Screening crystals of space group Cmc2_1 for a target band gap

Among 10 crystals of space group Cmc2_1, one with a band gap of 2.7 eV to within 0.1 eV is sought. Candidates are calculated one after another, using LDA in SIESTA 5.4.2. The calculations used structures previously relaxed with PBEsol.

The table below gives the known mean atomic mass of every candidate.

```
candidate  mean atomic mass (u)
AlB2N3                     15.1
Zr3N2O3                    43.7
Al2BN3                     17.8
BaSrSnO4                   58.2
MgZn2O3                    33.8
Ba2YInSe5                  97.0
CrMo2N3                    47.7
Ca2YInSe5                  75.4
Sr2YInSe5                  86.0
MgCd2Se2S                  73.2
```

Earlier results for crystals of space group Cmc2_1 show that those with a higher mean atomic mass mostly have a smaller band gap. This guides the choice of candidates.

The search begins with Sr2YInSe5, which gives 1.2 eV. As the result lies below the target, BaSrSnO4 is chosen next for its lower mean atomic mass of 58.2 u. It yields 2.6 eV. With this result the target of 2.7 eV is met within the tolerance, and the search among the crystals ends here.